Finding a crystal with a wanted minimum direct gap among films that contain gallium

Which of 11 films that contain gallium has a minimum direct gap of 1.97 eV, within 0.06 eV? We compute the minimum direct gap one candidate at a time with PBE in VASP 6.6.1.

From earlier calculations, the candidates have the following mean nearest-neighbour distances:

| candidate | crystal structure | film | mean nearest-neighbour distance (Å) |
|---|---|---|---|
| AlGa2As2P(010) | Imm2 | 18.0 Å | 2.4171 |
| Al2Ga3As3P2(100) | Imm2 | 8.0 Å | 2.3921 |
| GaInAs2(11-20) | P3m1 | 6.3 Å | 2.5240 |
| AlGaO3(10-11) | R-3 | 4.1 Å | 1.8507 |
| AlGa2SbP2(100) | I-4m2 | 4.1 Å | 2.3641 |
| GaCuPCl(11-20) | R3m | 7.7 Å | 2.2421 |
| Ga2InSb2P(11-20) | P3m1 | 8.7 Å | 2.5611 |
| Al2GaIn2P5(010) | Cm | 6.0 Å | 2.3998 |
| GaIn4As3P2(100) | Imm2 | 8.5 Å | 2.5582 |
| GaInP2(11-20) | P3m1 | 4.0 Å | 2.3647 |
| MgScGaO4(11-20) | R3m | 5.0 Å | 1.9428 |

Earlier results for films that contain gallium show that those with a larger mean nearest-neighbour distance mostly have a smaller minimum direct gap, which guides the choice.

1. The search begins with Ga2InSb2P(11-20), at 0.86 eV.
2. Since the value is too low, we pick GaCuPCl(11-20) with its smaller mean nearest-neighbour distance (2.2421 Å) and obtain 1.92 eV.

The target, 1.97 eV, is met within tolerance, so the search ends with this crystal after two runs.